## Crystals of space group Pmm2: selection by formation energy

Candidates are drawn from 12 crystals of space group Pmm2, and for each in turn the formation energy is calculated with PBEsol in the unnamed code. The aim is a value of -1.7659 eV/atom, within 0.1000 eV/atom. Values of the mean nearest-neighbour distance from earlier calculations are given for each candidate in the table below.

```
candidate	mean nearest-neighbour distance (Å)
AlCu6Ge	2.56
Ga2In2Bi3As	2.70
VGe2Sn	2.56
RuW2MoC4	2.16
TaPb2BiO6	2.08
Cd4SeS3	2.54
Co5CuSn2	2.50
Ba10Al10InBi	3.15
Hf2TiTaSi4	2.64
Ba2VCoO6	2.02
GaAu6Sb	2.83
Ba2TaBiO6	2.12
```

For crystals of space group Pmm2, earlier calculations indicate that the formation energy is mostly higher where the mean nearest-neighbour distance is larger. The selection of candidates follows this trend.

1. The first calculation, for RuW2MoC4, yields -0.0482 eV/atom.
2. With the result above the target, Ba2VCoO6 follows, having a mean nearest-neighbour distance of 2.02 Å, which is smaller. Its result is -2.3449 eV/atom.
3. The straight line through the two most recent results meets the target at a mean nearest-neighbour distance of about 2.06 Å. Nearest of the rest is TaPb2BiO6, at 2.08 Å, with a result of -1.7100 eV/atom.

With the target of -1.7659 eV/atom met within the tolerance, the search ends here, after three runs, with this crystal.